## Tuning the strain normal to the plane of GaAlN2 (P3m1) by biaxial strain in the (0001) plane

For GaAlN2 (P3m1), we look for the biaxial strain in the (0001) plane that gives a strain normal to the plane of -1.04 %, accepting a deviation of 0.10 %. The runs are done with VASP 6.6.1 at the PBE level. For this question, only the settings -2, -1, +1 and +2 % are open to us in the runs.

Run 1 is made at -1 %. Result: 0.48 %. Known from physics: a crystal that is stretched in a plane usually gets thinner across it. With the current value too high, the search moves to +2 % and obtains -0.97 %. Since this value is within the tolerance, we stop here, after two runs.